Which of 13 crystals of three elements has a minimum optical phonon frequency of 24 cm⁻¹, within 3 cm⁻¹? The minimum optical phonon frequency is calculated for one candidate at a time, with PET-OMat-S in UPET. The table below shows the bulk modulus for each candidate. The values come from earlier calculations.

```json
[
  {"candidate": "VCr4N5 (R-3m)", "bulk modulus (GPa)": 229.99},
  {"candidate": "TaNi6W (P-6m2)", "bulk modulus (GPa)": 235.63},
  {"candidate": "In4BSb5 (R3m)", "bulk modulus (GPa)": 42.00},
  {"candidate": "GaIn5Sb6 (P3m1)", "bulk modulus (GPa)": 39.21},
  {"candidate": "In3As2P (I-4m2)", "bulk modulus (GPa)": 51.33},
  {"candidate": "RuW3N4 (P3m1)", "bulk modulus (GPa)": 265.04},
  {"candidate": "Cu4AuPd3 (Pmm2)", "bulk modulus (GPa)": 150.85},
  {"candidate": "Ti4MoN5 (P-6m2)", "bulk modulus (GPa)": 273.82},
  {"candidate": "BaPt2B2 (I4/mmm)", "bulk modulus (GPa)": 101.38},
  {"candidate": "Nb3CrN4 (Imm2)", "bulk modulus (GPa)": 289.20},
  {"candidate": "TiCoSn (P6_3/mmc)", "bulk modulus (GPa)": 130.05},
  {"candidate": "Al3WN4 (P2/m)", "bulk modulus (GPa)": 253.86},
  {"candidate": "NiPd2Pt (Pmm2)", "bulk modulus (GPa)": 185.37}
]
```

We choose candidates using a trend in earlier results for crystals of three elements. In these, the minimum optical phonon frequency is mostly higher when the bulk modulus is higher. For BaPt2B2, the first candidate, the calculated minimum optical phonon frequency is 64 cm⁻¹. This is too high, so the next candidate has a lower bulk modulus: GaIn5Sb6, with 39.21 GPa. It gives 22 cm⁻¹. The result is close enough to the target of 24 cm⁻¹. This crystal is the answer, found after two runs.